The aim here is to find the thickness of a hydrogen-capped film with (110) faces at which the band gap of Ge (diamond) comes to 1.505 eV, within 0.040 eV. Each step is an r2SCAN calculation run in the unnamed code. Since calculations could be done at 6.1, 10.2, 14.3 and 18.3 Å only, the question must be answered among these values.

Starting at 10.2 Å, we find 1.020 eV.

The result lies below the target, and the direction is not yet known, so we add a run at 18.3 Å. It gives 0.704 eV.

The last step went the wrong way, so the next run is at 6.1 Å, on the other side. It gives 1.513 eV.

This is within the tolerance, so the search ends here.